Finding the strain along [100] under uniaxial stress that gives Al2Ru (Fddd) the wanted minimum optical phonon frequency

For Al2Ru (Fddd), the minimum optical phonon frequency should come to 124.97 cm⁻¹, within 0.90 cm⁻¹, and the task is to find the strain along [100] under uniaxial stress that does this. Calculations are made with PET-MAD-S 1.6 in UPET. The setup allows runs at -2, -1, 0, +1 and +2 %, with no settings in between or beyond these.

At -2 % the result is 131.48 cm⁻¹.

The starting point was the extreme setting, and the value it produced was too high. Because no setting lies further out, the remaining candidates are all on one side. Running -1 % gives 129.56 cm⁻¹.

A straight line through the last two runs reaches the target at about +1.4 %. The nearest available setting is +1 %, which gives 122.36 cm⁻¹.

The straight line through the two latest points crosses the target at roughly +0.3 %. At 0 %, the nearest setting, the value is 126.72 cm⁻¹.

Result: no suitable setting. 0 % and +1 % are adjacent, and the target of 124.97 cm⁻¹ falls between their values, though neither is within the tolerance. Of the two, 0 % is closer, giving 126.72 cm⁻¹. Linear interpolation suggests the target would be met at about +0.4 %.